The aim of this search is to find which of 13 crystals that contain silicon has a volume per atom of 12.1 Å³, within 0.6 Å³. The volume per atom is calculated with PET-OMAD-S in UPET 0.3.1 for one candidate at a time. For all candidates the mean atomic mass is available in advance, as shown below.

| candidate | structure | mean atomic mass (u) |
|---|---|---|
| ZrWSi | Ima2 | 101.05 |
| SiSn | zinc blende | 73.40 |
| Si3Sn2C5 | R3m | 38.17 |
| Si3GeO8 | Pmmm | 23.74 |
| TaWSi4 | Cmmm | 79.52 |
| LuInSi2O7 | C2 | 41.63 |
| HfNb2Si3 | Cmmm | 74.76 |
| SiGe2Pb | P-4m2 | 95.14 |
| TiNiSi | half-Heusler | 44.88 |
| Zr2HfSiO8 | I-4 | 43.08 |
| ZrHfSiGe | Pm | 92.61 |
| ZrSi2Ge3 | Cm | 60.88 |
| VSi3C4 | P3m1 | 22.91 |

Earlier results suggest a useful rule for crystals that contain silicon: where the mean atomic mass is higher, the volume per atom is mostly larger as well. The search followed this rule in choosing candidates. The first candidate is HfNb2Si3, and its volume per atom comes out as 16.0 Å³. Since the result lies above the target, the next candidate should have a lower mean atomic mass. This is ZrSi2Ge3, with 60.88 u, and its calculation gives 20.0 Å³. For ZrSi2Ge3, the value moved away from the target rather than towards it. The mean atomic mass therefore does not determine the outcome on its own, and the search goes on. With the result too high, VSi3C4 is chosen next for its lower mean atomic mass of 22.91 u. It gives 10.6 Å³. By a linear estimate from the last two runs, the target lies at a mean atomic mass of about 28.97 u. The calculation for the nearest remaining candidate, Si3GeO8 with 23.74 u, gives 8.2 Å³. The result for Si3GeO8 moved away from the target, contrary to the rule of thumb, which shows that the mean atomic mass is not the only factor. The search nevertheless continues. Since the result lies below the target, the next candidate should have a higher mean atomic mass. This is LuInSi2O7, with 41.63 u, and its calculation gives 12.4 Å³. With this result the search is complete: this crystal is the one that was looked for, and it took five runs to find it.